# Which of the crystals that contain niobium has the maximum zone-centre phonon frequency without LO shift we want

The task is to find, among 13 crystals that contain niobium, one with a maximum zone-centre phonon frequency without LO shift of 834.03 cm⁻¹, give or take 20.00 cm⁻¹. Candidates are calculated one by one with MACE-MPA-0 in MACE. The mean atomic mass of each candidate is already known, and is listed below.

| candidate | mean atomic mass (u) |
|---|---|
| ZrNbPb2O6 (P4mm) | 69.45 |
| LaScNb2O8 (I-4) | 41.47 |
| NbMo2 (CdI2 type) | 94.94 |
| NbSiO4 (Cmmm) | 30.83 |
| Ti3NbCN3 (R3m) | 36.32 |
| ZrNbO4 (P-4m2) | 41.35 |
| NbIr2WO8 (Pmmm) | 65.76 |
| Sr2LaNbO6 (I4/m) | 50.30 |
| ZrNbN2 (P4/mmm) | 53.04 |
| NbCo6Si3Ge3 (P6mm) | 57.59 |
| NbMo (R-3m) | 94.43 |
| TaNbV2O8 (Pmmm) | 41.98 |
| NbRuPb2O6 (I4/m) | 70.44 |

For crystals that contain niobium, past results indicate that the mean atomic mass and the maximum zone-centre phonon frequency without LO shift tend to move in opposite directions. A higher mean atomic mass therefore points to a lower maximum zone-centre phonon frequency without LO shift, which informs the next choice. Beginning with TaNbV2O8, we obtain a maximum zone-centre phonon frequency without LO shift of 728.95 cm⁻¹. Since the value is below the target, a crystal with a lower mean atomic mass comes next. NbSiO4, whose mean atomic mass is 30.83 u, yields 823.56 cm⁻¹. With that result, the search has found its crystal, after two runs.